How the pressure must be set to reach the wanted change in volume per atom in CdSe (zinc blende)

Task: determine the pressure for which the change in volume per atom of CdSe (zinc blende) equals −4.87 % to within 0.20 %, using PBEsol calculations in VASP. The runs are restricted to 1, 2, 3 and 4 GPa, and no other settings are available.

At 1 GPa the result is −1.82 %. The first run, at the outermost setting, gave a value that is too high. With that, the search can only move in one direction. Next comes 2 GPa, with a result of −3.46 %. A straight line through the last two runs reaches the target at about 2.9 GPa. The nearest available setting is 3 GPa, which gives −4.96 %. This is within the tolerance of the target, so the search ends here.